This memo describes a search for the thickness of a film with (110) faces at which TiZn (CsCl type) has a surface energy of 1.977 J/m², within 0.008 J/m². Each run is a calculation with PBEsol in GPAW 26.7.0. Calculations can be run only at the following settings: 4.4, 6.6, 8.8 and 10.9 Å.

Starting at 6.6 Å, the calculation gives 2.097 J/m². That is above the target, but one point does not tell which way to go. A run at 4.4 Å gives 1.976 J/m². With this result inside the tolerance, the search for 1.977 J/m² is complete after two runs.